Using UPET 0.3.1 with PET-OMAD-S, we calculate the density of 15 crystals that contain nitrogen, one at a time, until one reaches 10.205 g/cm³ within 0.400 g/cm³. The candidates and their known mean atomic mass are as follows.

```
candidate,structure,mean atomic mass (u)
ScInAsN,P3m1,62.2
ZrInN2,P4/mmm,58.5
TaNb2N3,R32,68.1
Ti4MoN5,R-3m,35.7
Zr2Hf3TiC3N3,P31m,70.3
Ti2N,R-3m,36.6
TaVN,P4/nmm,82.0
YSc2InN4,P2/m,43.7
Ti2BrN,P-6m2,47.4
Li3N,P6/mmm,8.7
TaNb5N6,P-62m,60.8
ZrHf5N6,C2/m,89.0
Al3GaIn4N8,P3m1,45.1
TaN,rock salt,97.5
Al5P4N,Imm2,27.3
```

For crystals that contain nitrogen, earlier results suggest that the density is mostly higher where the mean atomic mass is higher, and the search follows this trend. Starting with Al3GaIn4N8, we obtain a density of 5.743 g/cm³. Since the value falls short, we try Zr2Hf3TiC3N3, whose mean atomic mass is higher at 70.3 u. It gives 10.021 g/cm³. This crystal fits the search, and no further candidates need to be checked.